**Choosing the share of Rh replaced by Sb for Rh3Se8 (R-3) to reach a set lattice parameter c**

We want to find the share of Rh replaced by Sb at which Rh3Se8 (R-3) has a lattice parameter c of 10.208 Å, allowing a tolerance of 0.030 Å. The calculations use PBEsol in GPAW. We were able to run the calculations at 0, 33.3, 66.7 and 100 %, and at no other settings.

The first run, at 66.7 %, gives 10.426 Å. The first value is too high. A run at 33.3 % is needed to establish the direction, and it gives 10.277 Å. The direction was right and the step too short. A run further on, at 0 %, gives 10.147 Å. The search ends without a setting inside the tolerance. The target of 10.208 Å falls between the results for 0 % and 33.3 %, which are adjacent among the available settings, yet both miss it. 0 % comes closest, with 10.147 Å. Interpolating linearly between the two gives an estimate of about 16 %.

All runs discussed so far are summarized in the following table, listed in the sequence in which they were carried out.

```
share replaced (%),c (Å)
66.7,10.426
33.3,10.277
0,10.147
```